**Biaxial strain in the (001) plane as a control on the mean nearest-neighbour distance of TiSi (Pnma)**

The task was to find the biaxial strain in the (001) plane that brought the mean nearest-neighbour distance of TiSi (Pnma) to 2.482 Å, within 0.001 Å. Calculations were done with PBE in VASP 6.6.1. The search was limited to the settings for which runs were possible, namely -2.25, -1.5, -0.75 and 0 %.

We started at 0 %, which gave 2.486 Å.
−0.75 % came next and gave 2.482 Å. It was chosen because the value had been too high and stretching a crystal usually moves its atoms apart.
This was within the tolerance, and the search ended after two runs.